**Finding the biaxial strain in the plane normal to [001] that gives SiO2 (rutile) a chosen band gap**

In this part I wanted to find out at which biaxial strain in the plane normal to [001] the band gap of SiO2 (rutile) reaches 5.04 eV, within 0.02 eV. To answer this I ran calculations with PBE in the unnamed code. My calculations are limited to the settings 0, +0.6, +1.8 and +2.4 %.

The first calculation was at +0.6 %, and the result was 4.95 eV. The first result was too low. To see which direction would bring it up, I also calculated at +2.4 % and got 4.73 eV.

I drew a straight line through my last two results, which crosses the target near −0.14 %. The nearest setting available was 0 %, giving 5.04 eV. That is close enough to the target of 5.04 eV, and the search ended after three runs.